# Finding the biaxial strain in the (001) plane at which InAgW2O8 (P2/c) attains a chosen minimum direct gap

Using r2SCAN in GPAW, I searched for the biaxial strain in the (001) plane at which the calculated minimum direct gap of InAgW2O8 (P2/c) equals 2.15 eV to within 0.01 eV. Calculations can be carried out only at the following settings: -2.4, -1.6, -0.8 and 0 %.

I started the search at −1.6 %, which gave 2.22 eV. The result is too high, but one point cannot show the direction of change, so I added a run at −2.4 %. This gave 2.15 eV. With this value inside the tolerance, I stopped the search after two runs in total.